At which pressure does the change in volume per atom of VW2MoS8 (P3m1) reach -2.66 %, within 0.10 %? You answer this with PBE+D3(BJ) calculations in VASP 6.6.1. Only the settings 0.5, 1, 1.5 and 2 GPa are available for runs.

A first calculation at 0.5 GPa gives -0.96 %.

The first value is too high, and the setting behind it already lies at the edge of the range. The remaining candidates all lie on one side, and 1.5 GPa comes next. It yields -2.63 %. With this result the search is complete.